# A search of crystals that contain platinum for a prescribed Young's modulus

The target is a Young's modulus of 51.3 GPa, with a tolerance of 8.0 GPa, and the candidates are 15 crystals that contain platinum. Their Young's modulus is calculated individually with PET-OMat-S in UPET. From earlier calculations, the volume per atom of the candidates is as follows.

| candidate | structure | volume per atom (Å³) |
|---|---|---|
| CoNiPdPt | Pmmm | 13.3 |
| MnNi9Pt2 | P4/mmm | 11.8 |
| Mn3FeNi7Pt5 | P2 | 12.9 |
| Fe6Co6NiPt | P4mm | 11.7 |
| Co2NiPt | Cmmm | 12.3 |
| Zr2PtSnS8 | C2/c | 23.1 |
| CoNiPt6Si4Ge4 | Cm | 15.2 |
| MnFe3Pd2Pt2 | Pmmm | 14.1 |
| Al2GaNi2Pt | Cmmm | 13.2 |
| Ni6Pt | R-3m | 11.7 |
| Fe3CoNi5Pt3 | Pmmm | 12.1 |
| AuPtGe7Sn | P1 | 19.9 |
| FePtSi2 | P2_1 | 12.7 |
| NbNi2PtSi4 | Pm | 14.4 |
| MnFe2CoPt2 | P4/mmm | 13.5 |

Within crystals that contain platinum, those with a larger volume per atom have in earlier results mostly shown a lower Young's modulus. The next candidate is chosen with this in mind. Starting with Co2NiPt, one obtains 253.0 GPa. This is too high, so a crystal with a larger volume per atom is taken next: Zr2PtSnS8, with a volume per atom of 23.1 Å³. It gives 51.4 GPa. Since this crystal matches the target of 51.3 GPa, the search concludes with it.